The question is at which pressure the density of TaSbO5 (I4mm) reaches 4.8 g/cm³, within 0.1 g/cm³. We answer it with PBE calculations in GPAW. Any run has to use one of 0, 5, 10 and 20 GPa. Settings in between are not available.

We start at 20 GPa and get 5.7 g/cm³. We are too high at the moment. We know that pressure raises the density. That points to 10 GPa, which gives 5.2 g/cm³. The linear estimate from the last two runs is about 2.0 GPa. The nearest setting we can use is 0 GPa: 4.8 g/cm³. The result matches 4.8 g/cm³ within the tolerance, which ends the search after three runs.

For reference, the table collects all runs from above in the order they were carried out.

```
pressure (GPa)  density (g/cm³)
20                          5.7
10                          5.2
0                           4.8
```